Problem: which of 10 crystals of space group Cc has a minimum direct gap of 2.39 eV within 0.10 eV? The minimum direct gap is calculated one candidate at a time with r2SCAN in VASP 6.6.1. The geometries were taken from a prior relaxation with PBE. The mean atomic mass of each candidate is already known and is listed below.

\begin{tabular}{lr}
\hline
candidate & mean atomic mass (u) \\
\hline
Si2GeN4 & 26.4 \\
NbBiO5 & 54.6 \\
BiSbTe3 & 142.7 \\
SnSiO4 & 35.1 \\
InP3O9 & 27.1 \\
GeSeS & 61.2 \\
Na3WN3 & 42.1 \\
SnO2 & 50.2 \\
NbSbO5 & 42.1 \\
NbAsO5 & 35.4 \\
\hline
\end{tabular}

Earlier results for crystals of space group Cc show that those with a higher mean atomic mass mostly have a smaller minimum direct gap. This guides the choice of the next candidate.

Starting with InP3O9, the calculated minimum direct gap is 5.07 eV.

The result exceeds the target. The next candidate has a higher mean atomic mass: NbBiO5 (54.6 u), giving 0.97 eV.

Since the value lies below the target, NbAsO5 is chosen for its lower mean atomic mass of 35.4 u. It yields 2.40 eV.

This crystal is the one sought, and the search ends after three runs.